We search 13 crystals that contain selenium for an effective electron mass of 1.221 mₑ, within 0.050 mₑ, running HSE06+D3 in VASP on a single candidate at each step.

Earlier calculations give the minimum direct gap of each candidate, as listed below.

```
candidate    structure  minimum direct gap (eV)
Bi6Te3Se4S2        P-1                      1.6
PH2SeC8F3          P-1                      2.3
GaSe               R3m                      1.9
As2Se3            C2/m                      1.1
H2SeC10O2F4        P-1                      4.1
GaSe             P-6m2                      1.9
SeCO               R3m                      5.5
InBiSe3            R3m                      1.4
H4SeCN2       P2_12_12                      4.4
SiSe2        CdI2 type                      1.9
Al2Se5            C2/m                      2.4
MoSe2              R3m                      2.0
In2TeSe          P-3m1                      1.0
```

For crystals that contain selenium, earlier results indicate that the minimum direct gap and the effective electron mass mostly rise together. The search therefore picks candidates by their minimum direct gap.

For the first candidate, InBiSe3, the calculation yields an effective electron mass of 0.177 mₑ. Since the value is too low, the next choice is Al2Se5, with a larger minimum direct gap of 2.4 eV. The calculation returns 0.284 mₑ. Too low, so we turn to H2SeC10O2F4, whose minimum direct gap of 4.1 eV is larger. It gives 1.036 mₑ. Joining the last two results by a straight line gives a minimum direct gap of roughly 4.5 eV. We take H4SeCN2 (4.4 eV), the nearest candidate left, and obtain 1.213 mₑ. This crystal matches the target of 1.221 mₑ, so no further candidate is needed.